**Matching a wanted effective hole mass within crystals of two elements**

The goal is an effective hole mass of 0.762 mₑ, within 0.040 mₑ, found among 11 crystals of two elements. The effective hole mass of each candidate is calculated in turn with HSE06 in VASP. Earlier calculations give the band gap for each candidate:

```
candidate    structure  band gap (eV)
SrO          CsCl type           4.28
GaN        zinc blende           3.06
SrSe         CsCl type           2.18
GeTe               R3m           0.75
CaSe         CsCl type           1.57
GeO2          P4_12_12           5.52
BaSe         CsCl type           2.11
AlN           wurtzite           5.64
Mg2C3             Pnnm           2.45
GeS2            P3_121           3.14
GeSe2            I-42d           2.68
```

In earlier results for crystals of two elements, the effective hole mass was mostly larger where the band gap was larger. This helps decide which candidate to try. For BaSe, the first candidate, the calculation gives 0.374 mₑ. That is too low, so next is a crystal with a larger band gap. This is GaN, at 3.06 eV, and it gives 0.408 mₑ. The last result sits below the target. Next comes SrO, with its larger band gap of 4.28 eV, and it gives 0.738 mₑ. That fits the target of 0.762 mₑ. The crystal is found after three runs.